### AlBP2 (P3m1): finding the thickness of a film with (11-20) faces that gives the wanted ionisation energy

I wanted the thickness of a film with (11-20) faces at which AlBP2 (P3m1) has an ionisation energy of 5.68 eV, to within 0.05 eV. To find it, I ran PBE in CP2K. Structure relaxation was done earlier with PBEsol, and I kept those structures here. The only settings available for runs are 3.5, 7, 10.5 and 13.9 Å.

I began with 13.9 Å and got 4.68 eV. Since the starting setting was already an extreme one and the result was too low, I could only move in one direction. The next run, with 7 Å, gives 5.38 eV. Still short of the target in the same direction. At 3.5 Å the result is 5.70 eV. That is within the tolerance, so the search ends here.